Calculations with MACE-MPA-0 in MACE are used to find the biaxial strain in the (001) plane that gives HfGa5Co (P4/mmm) a density of 8.737 g/cm³, with a tolerance of 0.008 g/cm³. Runs are available at -0.5, 0, +0.5 and +1 % and at no intermediate or further settings.

A first run at +1 % results in 8.577 g/cm³. The result so far is too low. Since stretching a crystal usually lowers its density, the next run used +0.5 %, which gave 8.629 g/cm³. The straight line through the two most recent results crosses the target at about −0.54 %. At −0.5 %, the nearest setting available, the result is 8.732 g/cm³. Since this is close enough to 8.737 g/cm³, the search is complete.